## Screening crystals that contain antimony by effective hole mass

Question: which of 8 crystals that contain antimony has an effective hole mass of 0.194 mₑ, within 0.001 mₑ? The effective hole mass is calculated one candidate at a time with LDA in ABINIT 10.8.3. The table lists the band gap of each candidate, taken from earlier calculations.

```
candidate,structure,band gap (eV)
Al3SbAs2,I-4m2,1.07
ZrCoSb,half-Heusler,1.09
Al2InSbP2,I-4m2,0.91
Al2SbAs,P-4m2,0.64
B3Sb2As,P3m1,0.66
InAlSb2,P3m1,0.47
LiBeSb,P4/nmm,0.66
Al4SbAs3,I-42m,1.03
```

The choice of candidates follows a trend seen earlier for crystals that contain antimony. Those with a larger band gap mostly have a larger effective hole mass.

Al4SbAs3 is calculated first and gives 0.215 mₑ. Too high. Al2InSbP2, whose band gap is 0.91 eV, is smaller in band gap and gives 0.211 mₑ. Above target. Next is LiBeSb, with a smaller band gap of 0.66 eV: 0.223 mₑ. LiBeSb went the wrong way despite its band gap, so the band gap alone does not decide. Continuing. To bring the value down, Al2SbAs is chosen for its smaller band gap (0.64 eV). Result: 0.194 mₑ. That is within the tolerance around the target of 0.194 mₑ, so this crystal is the answer. The search took four runs.